The aim is to find the biaxial strain in the (001) plane at which the band gap of Ta3N5 (Cmcm) reaches 0.842 eV, within 0.010 eV. Calculations with LDA in SIESTA 5.4.2 answer this. The atomic positions and cell shapes were taken from a prior PBE relaxation. Only the settings -3.6, -2.4, -1.2 and 0 % were available for the runs.

We begin at 0 %. The result is 1.062 eV. Since the first setting lies at one end of the range, a result that is too high leaves only one side open. The search moves to −2.4 %. This run gives 0.913 eV. A straight line through the last two runs reaches the target at about −3.5 %. The nearest available setting is −3.6 %. It gives 0.836 eV. The result falls within the tolerance. In total, the search took three runs.